At which share of Li replaced by Na does the density of LiNbO3 (R-3) reach 4.20 g/cm³, within 0.01 g/cm³? I answer this with SevenNet-l3i5 calculations in SevenNet. Runs are possible at 0, 25, 50, 75 and 100 %, and at no settings outside this list.

Starting at 50 %, I get 4.13 g/cm³. This is too low. To learn which way to move, I run a second point at 100 %, which gives 4.04 g/cm³. Drawing a straight line through the last two points, I expect the target at about 11 %. The run at 0 %, the nearest setting, gives 4.20 g/cm³. The value is within the tolerance, which completes the search in three runs.

The following table gives the complete sequence of runs, in the order I ran them.

| share replaced (%) | density (g/cm³) |
|---|---|
| 50 | 4.13 |
| 100 | 4.04 |
| 0 | 4.20 |